## Exercise: tuning the density of FeNi2Pt3 (Pmmm) through the biaxial strain in the (001) plane

Exercise: find the biaxial strain in the (001) plane for which the density of FeNi2Pt3 (Pmmm) equals 15.338 g/cm³ to within 0.010 g/cm³. We use PBE, as implemented in VASP 6.6.1. The allowed settings are 0, +0.5, +1 and +1.5 %, and no others.

We begin at 0 %. The result is 15.426 g/cm³. The value so far is too high. We know that stretching a crystal usually lowers its density. This tells us which side to search. The next setting is +0.5 %, and it gives 15.331 g/cm³. The result agrees with the target 15.338 g/cm³ within the tolerance. We stop after two runs. Interpolation between the calculated points gives about +0.463 % for exactly 15.338 g/cm³.